Finding the share of S replaced by Se at which ZnS (wurtzite) reaches a target lattice parameter c

The lattice parameter c of ZnS (wurtzite) depends on the share of S replaced by Se. Using r2SCAN in the unnamed code, we search for the setting that brings it to 6.56 Å, within 0.02 Å. The setup permits calculations at 0, 16.7, 50, 83.3 and 100 %, and no other values can be chosen.

The run at 16.7 % serves as a starting point and gives 6.30 Å.

This lies below the target. A second run at 50 % is needed to establish the direction, and it gives 6.41 Å.

The last two runs suggest, by a linear estimate, a setting of about 95 %. The closest one available is 100 %, and it yields 6.57 Å.

The result falls within the tolerance, and the search stops after three runs.

The runs described in this section are listed below in chronological order.

| share replaced (%) | c (Å) |
|---|---|
| 16.7 | 6.30 |
| 50 | 6.41 |
| 100 | 6.57 |